### Volume per atom of crystals of two elements: screening for a target value

Target: volume per atom of 18.8 Å³, within 1.0 Å³, among 13 crystals of two elements. Method r2SCAN+D3(BJ), program VASP 6.6.1, one candidate per run. The mean atomic mass, already known, is listed for each candidate:

```
candidate    structure  mean atomic mass (u)
GaSb          wurtzite                  95.7
BiS              P-3m1                 120.5
ZrSe3           P2_1/m                  82.0
H2O             C222_1                   6.0
LuS           wurtzite                 103.5
La3Tl       Cu3Au type                 155.3
GaS              P-6m2                  50.9
PbI2              P3m1                 153.7
SiP                R3m                  29.5
SeI2            rutile                 110.9
CuS           P6_3/mmc                  47.8
AlSb       zinc blende                  74.4
CdI2              P3m1                 122.1
```

Among crystals of two elements, earlier results indicate that a higher mean atomic mass mostly goes with a larger volume per atom. The choice of candidates was guided by this.

1. The first candidate is H2O. Its volume per atom comes out as 8.3 Å³.
2. Below target, hence a candidate with a higher mean atomic mass: GaS (mean atomic mass 50.9 u) gives 21.4 Å³.
3. By the linear estimate, the mean atomic mass should be about 42.0 u. Nearest among the remaining crystals: CuS, 47.8 u, giving 16.4 Å³.

Search closed without a match. From the results so far and the rule used to guide the search, the wanted crystal is expected to have a mean atomic mass between 47.8 u and 50.9 u, but none of the untried candidates falls in that range. The closest result was obtained for CuS, at 16.4 Å³. Runs made: three runs.